For HfN (rock salt), the question is which share of Hf replaced by Ti gives a lattice parameter b of 3.05 Å, to within 0.01 Å. It is answered with PBEsol calculations in VASP 6.6.1. Runs can be performed only at 0, 33.3, 66.7 and 100 %.

First run: 3.18 Å at 0 %. Too high at the first, end-of-range setting. That leaves settings on one side only. The next, 33.3 %, gives 3.12 Å. From the last two runs, a linear estimate places the target at roughly 72 %. The run at 66.7 %, the nearest setting, yields 3.05 Å. That is close enough to 3.05 Å, and the search finishes here.

The table below gives every run, in chronological order.

```
share replaced (%),b (Å)
0,3.18
33.3,3.12
66.7,3.05
```